Finding the biaxial strain in the (001) plane that gives Cr3GaB4 (Pmmm) a chosen density

To find the biaxial strain in the (001) plane at which Cr3GaB4 (Pmmm) has a density of 6.299 g/cm³ within 0.010 g/cm³, runs at several settings are calculated with PBEsol in GPAW. Calculations are available only at 0, +1.2, +2.4 and +3.6 %.

At 0 %, the first calculation gives 6.496 g/cm³. So far the value is too high. It is known that stretching a crystal usually lowers its density, and this points to +2.4 % as the next setting. The calculation there gives 6.297 g/cm³. The target is reached within the tolerance, and the search finishes here.